In this protocol the effective electron mass of 9 crystals of three elements is calculated one crystal after the other with HSE06 in VASP until one of them reaches 0.290 mₑ within 0.010 mₑ. The starting point is the minimum direct gap of the candidates, taken from earlier calculations and given in the following table.

```
candidate         structure  minimum direct gap (eV)
CaSiO3     cubic perovskite                    6.913
RbCdF3     cubic perovskite                    6.782
NaInS2                I-42d                    3.124
Cd6SeS5               P-62m                    1.493
Hg3PbTe4              P-43m                    1.140
NaInSe2               I-42d                    2.428
Ca2SiO4              I4/mmm                    6.960
NbRuP          half-Heusler                    2.485
GaAlP2                 P3m1                    2.439
```

Since earlier results for crystals of three elements show a larger effective electron mass mostly accompanying a larger minimum direct gap, this relation serves as a guide in the search. We begin with Ca2SiO4, and the calculation gives 0.597 mₑ. This is too high, so the next candidate should have a smaller minimum direct gap. We choose Cd6SeS5, whose minimum direct gap is 1.493 eV, and obtain 0.122 mₑ. The straight line through the last two results hits the target near 3.427 eV in minimum direct gap. Of the crystals left, NaInS2 is nearest, with 3.124 eV. It comes out at 0.296 mₑ. This crystal thus meets the target within the tolerance, which concludes the search after three runs.